### Which of the crystals of space group P-4m2 reaches the wanted band gap on the k-point mesh

Task: among 11 crystals of space group P-4m2, find one whose band gap on the k-point mesh is 1.11 eV, within 0.08 eV. The band gap on the k-point mesh comes from PBE+U calculations in VASP, done one at a time. A gap below 0.1 eV counts as zero.

The table below gives the mean atomic mass of each candidate, known in advance.

| candidate | mean atomic mass (u) |
|---|---|
| Ni9Cu3O16 | 34.8 |
| Mn3Co9O16 | 34.0 |
| KNa3Cr2F12 | 24.4 |
| Gd2In5Au3 | 148.0 |
| Be3Fe8CoO16 | 28.2 |
| CdNi11O16 | 36.2 |
| LiEu2Ga7 | 79.9 |
| Cs3RbV2F12 | 45.2 |
| MgV8Fe3O16 | 30.5 |
| CsNa3V2F12 | 29.5 |
| Zn3Fe8SnO16 | 36.3 |

Earlier results for crystals of space group P-4m2 show that those with a higher mean atomic mass mostly have a smaller band gap on the k-point mesh. This guides the choice of the next candidate.

1. The search starts with Zn3Fe8SnO16, which gives 0.39 eV.
2. The result is below the target. A crystal with a lower mean atomic mass is next, Be3Fe8CoO16 at 28.2 u, and it gives 1.05 eV.

The result meets the target value 1.11 eV. This crystal is the one sought, found after two runs.